The task is to find a crystal with a band gap of 3.08 eV among 10 films that contain aluminium. A result within 0.10 eV counts. We run r2SCAN in VASP 6.6.1, one candidate at a time.

The table below lists the mean nearest-neighbour distance for each candidate. These values come from earlier calculations.

```json
[
  {"candidate": "TaNb2Al9(001)", "crystal structure": "Immm", "film": "17.2 Å", "mean nearest-neighbour distance (Å)": 2.696},
  {"candidate": "Al2GaN3(11-20)", "crystal structure": "P-3m1", "film": "5.8 Å", "mean nearest-neighbour distance (Å)": 1.908},
  {"candidate": "AlIn2Sb3(010)", "crystal structure": "Imm2", "film": "20.3 Å", "mean nearest-neighbour distance (Å)": 2.733},
  {"candidate": "Al2O3(100)", "crystal structure": "C2/m", "film": "17.2 Å", "mean nearest-neighbour distance (Å)": 1.783},
  {"candidate": "Al2GaAs3(100)", "crystal structure": "Imm2", "film": "12.1 Å", "mean nearest-neighbour distance (Å)": 2.437},
  {"candidate": "Al2GaBi3(010)", "crystal structure": "Imm2", "film": "6.7 Å", "mean nearest-neighbour distance (Å)": 2.753},
  {"candidate": "Al2PN(11-20)", "crystal structure": "P3m1", "film": "3.5 Å", "mean nearest-neighbour distance (Å)": 1.902},
  {"candidate": "AlGaPN(11-20)", "crystal structure": "P3m1", "film": "8.7 Å", "mean nearest-neighbour distance (Å)": 1.995},
  {"candidate": "Sr2AlPd2(100)", "crystal structure": "Fdd2", "film": "10.2 Å", "mean nearest-neighbour distance (Å)": 2.733},
  {"candidate": "TaAlSiC(11-20)", "crystal structure": "R3m", "film": "7.6 Å", "mean nearest-neighbour distance (Å)": 2.124}
]
```

Here a rule from films that contain aluminium helps. As the mean nearest-neighbour distance goes up, the band gap mostly goes down in these crystals. We choose accordingly.

First up: TaNb2Al9(001). We get a band gap of 0.00 eV.

With the result below the target, the search moved to AlGaPN(11-20), whose mean nearest-neighbour distance is smaller at 1.995 Å, and obtained 1.05 eV.

To bring the value up, the next candidate has a smaller mean nearest-neighbour distance: Al2O3(100) (1.783 Å). The result is 5.23 eV.

From a straight line through the last two results, we expect the target near a mean nearest-neighbour distance of 1.892 Å. Among those left, Al2PN(11-20) is nearest, with 1.902 Å. There we get 3.08 eV.

That does it. Al2PN(11-20) gives 3.08 eV and meets the target of 3.08 eV, after four runs.